At which share of Si replaced by Ge does Si (diamond) reach a density of 2.30 g/cm³, within 0.10 g/cm³? We determine this by r2SCAN calculations with GPAW. The runs can only be carried out at the following settings: 0, 12.5, 50, 75 and 100 %.

Run 1 is made at 75 %. Result: 4.61 g/cm³. This is too high, and one point alone does not tell us which way to move. The second run, at 100 %, gives 5.26 g/cm³. The last step took us further from the target. Going to the other side, at 50 %, gives 3.89 g/cm³.

Since the last step moved toward the target but fell short, we continue in the same direction to 12.5 %, which yields 2.72 g/cm³. Right direction, not far enough. A run at 0 % gives 2.31 g/cm³. The target is reached within the tolerance after five runs, and the search is complete.